Problem: at which biaxial strain in the (001) plane does the mean nearest-neighbour distance of Al3CoCu (I4mm) reach 2.5043 Å, within 0.0005 Å? We answer this with calculations using CHGNet 0.3.0 in the chgnet package. The calculations are limited to the settings -2, -1, 0, +1 and +2 %.

A first calculation at +2 % yields 2.5135 Å. The value so far is too high. We know that stretching a crystal usually moves its atoms apart. This tells us which side to search. The next setting is 0 %, and it gives 2.5104 Å.

The last step went the right way, but not far enough. We continue to −1 %. This gives 2.5067 Å. The linear estimate is −1.6 %. Of the available settings, −2 % is nearest. It yields 2.5042 Å. This lies within the tolerance, so we are done.